Adjusting the uniaxial stress of MgScNO (P4/mmm) by strain along [001] under uniaxial stress

At which strain along [001] under uniaxial stress does MgScNO (P4/mmm) have a uniaxial stress of -4.38 GPa, within 0.80 GPa? Calculations with SCAN in VASP provide the answer. It is worth keeping in mind that the runs are limited to a fixed set of settings, namely -2.4, -1.2, +1.2 and +2.4 %.

At +1.2 %, the starting point, the result is 3.80 GPa. Our current result is too high. We know from physics that more stretching needs more tensile stress. This points to -1.2 % as the next setting, and the calculation gives -4.33 GPa. This agrees with the target within the tolerance, which concludes the search.